At which pressure does the band gap of Y2O3 (P-3m1) reach 4.21 eV, to within 0.01 eV? Calculations with PBE+SOC in GPAW are used to find out. The calculations use structures that had previously been relaxed with PBE. The choice of settings is limited to 0, 2.5, 5 and 10 GPa, and no further values can be calculated.

Starting at 0 GPa, we obtain 4.18 eV. With the first run already at an end of the range and its value too low, there was just one direction left to go. Moving that way to 5 GPa gave 4.25 eV. The last two points, joined by a straight line, reach the target at about 2.1 GPa. The closest available setting, 2.5 GPa, gives 4.21 eV. This is within the tolerance of the target, and the search is complete.

The following table summarises each run in turn, in the order in which the calculations were done.

\begin{tabular}{lr}
\hline
pressure (GPa) & band gap (eV) \\
\hline
0 & 4.18 \\
5 & 4.25 \\
2.5 & 4.21 \\
\hline
\end{tabular}